# Finding a crystal with a target band gap among crystals that contain cadmium

Which of 11 crystals that contain cadmium has a band gap of 1.42 eV, within 0.06 eV? The band gap is computed one candidate at a time with PBEsol in GPAW 26.7.0.

Previous calculations provide the formation energy for each candidate, listed below.

| candidate | formation energy (eV/atom) |
|---|---|
| GaCd2CuS4 (I-42m) | -0.608 |
| Ga2CdTe4 (I-4) | -0.332 |
| Cd2Pb3Te4Se (Cm) | -0.335 |
| Zr3Cd (Cu3Au type) | -0.125 |
| CdSnSeS (R3m) | -0.466 |
| Zn2Cd2TeSe2S (R3m) | -0.535 |
| CdBiS2Cl (Pnma) | -0.688 |
| MgCdC12 (P6/mmm) | 0.169 |
| Cd3TeSeS (Imm2) | -0.507 |
| Cd6SeS5 (Cm) | -0.626 |
| ScCd (CsCl type) | -0.337 |

Earlier results for crystals that contain cadmium show that a higher formation energy mostly goes with a smaller band gap, which guides the choice here.

First up: Zn2Cd2TeSe2S, giving 0.31 eV.

Too low. A lower formation energy should help, so the next candidate is CdBiS2Cl, with a formation energy of -0.688 eV/atom. It gives 1.89 eV.

By a linear estimate the target needs a formation energy of about -0.642 eV/atom. I ran Cd6SeS5 (-0.626 eV/atom), the nearest remaining, and got 0.90 eV.

Short answer: no hit. If the results so far and the search rule hold, the wanted crystal should have its formation energy between -0.688 eV/atom and -0.626 eV/atom, and the untried candidates all lie outside that range. Closest result: CdBiS2Cl with 1.89 eV.